The lattice parameter a of InCuI4 (C2/m) should come to 12.8292 Å, within 0.0700 Å. The pressure that achieves this is sought with r2SCAN+D3(BJ) in GPAW. At 0, 2, 4 and 8 GPa a run is possible, and at no other setting.

Run one: 2 GPa, giving 13.2789 Å. Current value: too high. It is known that pressure usually shortens the lattice parameters. Accordingly, 4 GPa comes next and gives 12.9829 Å. That step moved toward the target, not far enough. A run at 8 GPa yields 12.6325 Å. The search ends without a match. Between the neighbouring settings 4 GPa and 8 GPa the target of 12.8292 Å is crossed, yet both results miss the tolerance. 4 GPa comes closest, at 12.9829 Å. Linear interpolation puts the target near 5.8 GPa.